Using rigid-ion Morse in LAMMPS 22 Jul 2025, I search for the biaxial strain in the (010) plane at which the volume per atom of Si2GeO6 (C2) equals 14.17 Å³, within 0.02 Å³. I can only run the calculation at the following settings: 0, +0.5, +1 and +1.5 %.

I start with a run at +0.5 % and obtain 13.87 Å³. My result is too low at this point. Since stretching a crystal usually gives it more volume, the next setting should be +1 %. It gives 14.01 Å³. Fitting a straight line through the two latest runs, I estimate +1.57 %. At +1.5 %, the closest setting available, the value is 14.16 Å³. This result lies within the tolerance of the target value, so no further run is needed.